To find out which strain along [010] under uniaxial stress gives AlInO3 (Cc) a band gap of 2.386 eV, within 0.005 eV, we carry out a series of revPBE calculations in Quantum ESPRESSO. The geometries used here come from an earlier relaxation with PBE. Calculations are available only at the following settings: -1.5, 0, +1.5 and +3 %.

The first run, at 0 %, gives 2.359 eV. This is too low, and from one run alone we cannot tell which way to go. A second run at +1.5 % gives 2.325 eV. A straight line through the last two runs reaches the target at about -1.2 %. The nearest available setting is -1.5 %, which gives 2.386 eV. Since this agrees with 2.386 eV within the tolerance, the search is complete after three runs.

The following table gathers the runs described in this section, arranged in the order in which they were performed.

| strain (%) | band gap (eV) |
|---|---|
| 0 | 2.359 |
| 1.5 | 2.325 |
| -1.5 | 2.386 |